The question here is which of 9 crystals of space group I-4m2 has a minimum optical phonon frequency of 231.29 cm⁻¹, within 5.00 cm⁻¹. The minimum optical phonon frequency is calculated one candidate at a time with PET-MAD-S 1.6 in UPET.

Previous calculations have established the bulk modulus of each candidate. These values are collected here.

| candidate | bulk modulus (GPa) |
|---|---|
| Ti4CN2 | 204.2 |
| Cd5TeSe4 | 45.3 |
| Ga2InSb2As | 49.9 |
| YSc2InN4 | 183.5 |
| MgCu2SeS2 | 71.8 |
| ZnHg4Se5 | 49.1 |
| Al2GaSbAs2 | 61.1 |
| TiGaAgRu | 162.3 |
| Si3Ge5Pb2 | 61.3 |

In earlier results for crystals of space group I-4m2, crystals with a higher bulk modulus were mostly found to have a higher minimum optical phonon frequency. This is taken into account when selecting the next candidate.

We start with Si3Ge5Pb2, which gives 34.57 cm⁻¹. To bring the value up, we go to a higher bulk modulus. The candidate Ti4CN2, at 204.2 GPa, gives 232.95 cm⁻¹. This crystal therefore meets the requirement, which completes the search.